Sought is a crystal among 12 crystals of space group Cmmm whose volume per atom lies within 0.100 Å³ of 10.066 Å³. Calculations use PBEsol+U in SIESTA 5.4.2, one candidate after another.

The table gives the known mean atomic mass of the candidates:

| candidate | mean atomic mass (u) |
|---|---|
| Ti2SnPb3O9 | 65.34 |
| Ba2SrHfTi2O9 | 52.03 |
| Ba3Ti2SnO9 | 51.36 |
| Ba2SrHf3O9 | 69.45 |
| ZrTi2Pb3O9 | 63.50 |
| Ba2SrTi3O9 | 43.32 |
| HfSiO4 | 45.10 |
| TiSiO4 | 23.32 |
| TiGeO4 | 30.75 |
| NaCoF4 | 26.32 |
| SnSiO4 | 35.13 |
| HfTi2Pb3O9 | 69.32 |

Guide for the choice: in earlier results for crystals of space group Cmmm, the volume per atom is mostly larger where the mean atomic mass is higher.

For ZrTi2Pb3O9, the first candidate, the calculation gives 12.988 Å³. Since the value is too high, the search moves to a lower mean atomic mass. The choice is SnSiO4 (35.13 u), which gives 10.076 Å³. This is the crystal that was looked for, so the search ends here.